At which strain along [001] under uniaxial stress does the effective hole mass of Ta2O5 (Pmmn) come to 2.25 mₑ, within 0.01 mₑ? We answer this with revPBE calculations in SIESTA 5.4.2. The structures come from a prior relaxation with PBEsol. Runs are available at -1.5, -0.75, 0 and +0.75 % and at no other setting.

A first calculation at 0 % gives 2.13 mₑ. Too low so far. Lacking a direction from a single run, we calculate at -0.75 % and obtain 2.09 mₑ.

Since the result moves away from the target, we turn to the other side and run at +0.75 %, which gives 2.25 mₑ. The result lies within the tolerance, which ends the search after three runs.